The aim is to find, among 10 crystals that contain yttrium, one with a volume per atom of 17.60 Å³ (tolerance 0.20 Å³). Each candidate is calculated in turn with PBEsol in VASP 6.6.1.

Candidates and their mean atomic mass, known beforehand:

```json
[
  {"candidate": "YInN2 (P2_1/m)", "mean atomic mass (u)": 57.94},
  {"candidate": "YZn5 (P6/mmm)", "mean atomic mass (u)": 69.30},
  {"candidate": "YGaBN3 (P3m1)", "mean atomic mass (u)": 35.24},
  {"candidate": "YAl2GaN4 (Cm)", "mean atomic mass (u)": 33.58},
  {"candidate": "KYTi2O6 (Amm2)", "mean atomic mass (u)": 31.97},
  {"candidate": "YVAl6 (I4mm)", "mean atomic mass (u)": 37.72},
  {"candidate": "YAlPt2P (P4/nmm)", "mean atomic mass (u)": 107.40},
  {"candidate": "LaYO3 (P2/m)", "mean atomic mass (u)": 55.16},
  {"candidate": "YPt2Mo (Amm2)", "mean atomic mass (u)": 143.75},
  {"candidate": "Y2SeS (P4/mmm)", "mean atomic mass (u)": 72.21}
]
```

Earlier results show that, for crystals that contain yttrium, the volume per atom is mostly larger when the mean atomic mass is higher. This guides which candidate comes next.

First up is YAl2GaN4: 12.43 Å³.

Since the value is too low, we pick YAlPt2P with its higher mean atomic mass (107.40 u) and obtain 17.51 Å³.

That matches 17.60 Å³ within tolerance, and this crystal is the one looked for, found after two runs.